**Screening films with (010) faces for a given value of density of states near the Fermi level**

Among 11 films with (010) faces, the aim is to find a crystal with a density of states near the Fermi level of 0.383 states/eV per atom, within 0.030 states/eV per atom. The calculations use PBEsol in Quantum ESPRESSO 7.5 and treat one candidate at a time. Earlier calculations provide the mean nearest-neighbour distance for every candidate, as listed in the table.

```
candidate      crystal structure                   film  mean nearest-neighbour distance (Å)
Zr2HfCN2(010)               Imm2                  9.1 Å                                 2.19
NiPdSi2(010)              Pmn2_1                 16.1 Å                                 2.33
HfTiW2O8(010)               Cmmm                  6.9 Å                                 1.94
Ta2W3(010)                  Fmmm                  6.8 Å                                 2.72
FeCoNi(010)                 Imm2                  3.5 Å                                 2.38
Ba2CuO3(010)                Immm                  4.1 Å                                 2.11
ZrP2(010)                   Pnma                  3.5 Å                                 2.33
Nb3V2N5(010)                Amm2                 14.3 Å                                 2.10
TiWSi2(010)                    –  8 Å, W at the surface                                 2.62
NbMo5(010)                  Cmmm                  6.7 Å                                 2.67
Hf4CN(010)                  Cmmm                 11.3 Å                                 2.22
```

Among films with (010) faces, a larger mean nearest-neighbour distance has mostly gone with a higher density of states near the Fermi level in earlier results, and the search uses this as a guide.

The search starts with Zr2HfCN2(010), which gives a density of states near the Fermi level of 0.220 states/eV per atom. The result lies below the target. The next candidate therefore has a larger mean nearest-neighbour distance: NiPdSi2(010), at 2.33 Å, which gives 0.402 states/eV per atom. The search ends here, as this crystal is the one that was looked for.